**The shear strain between [001] and [110] needed for a given mean nearest-neighbour distance of InAlSb2 (P-4m2)**

The aim is a mean nearest-neighbour distance of 2.6820 Å for InAlSb2 (P-4m2), within 0.0007 Å, by changing the shear strain between [001] and [110]. Each setting was calculated with LDA, using GPAW. Keep in mind that we can only run the calculations at 0, +1.5, +3 and +4.5 %, so the answer has to be one of those settings.

Starting at +1.5 %, the value is 2.6770 Å. Too low so far. To see which way the value moves, a second run was made at +4.5 %, with the result 2.6681 Å. If the value changed linearly, the target would be reached near -0.2 %. So the next run is at 0 %, the nearest setting available, giving 2.6818 Å. This is close enough to the target of 2.6820 Å, and the search ends after three runs.